This section asks which biaxial strain in the (001) plane gives Cd2Sb2O7 (Fd-3m) a minimum direct gap of 0.636 eV, within 0.009 eV. Each run is a PBE calculation in VASP. The calculations are limited to a fixed set of settings, namely -3, -2, -1 and 0 %.

Our first run is at 0 % and gives 0.510 eV. With the first run already at an end of the range and its value too low, there was just one direction left to go. Moving that way to -1 % gave 0.573 eV.

A straight line through the last two runs reaches the target at about -2.0 %. The nearest available setting is -2 %, which gives 0.631 eV. The result falls within the tolerance, which completes the search in three runs.